The density of Mo4Te6SeS (Pm) as a function of strain along [010] under uniaxial stress

The question is this. At which strain along [010] under uniaxial stress does the density of Mo4Te6SeS (Pm) reach 7.31 g/cm³, within 0.01 g/cm³? We answer it with calculations using rev-vdW-DF2 in VASP 6.6.1. Only a fixed set of settings can be run: -1.5, -0.75, 0, +0.75 and +1.5 %.

We start at +1.5 %. The result is 7.24 g/cm³. Here the result is too low. Since stretching a crystal usually lowers its density, we can tell where to look rather than guess. The next run uses 0 %, and it yields 7.30 g/cm³. That is close enough to 7.31 g/cm³, and we can stop here.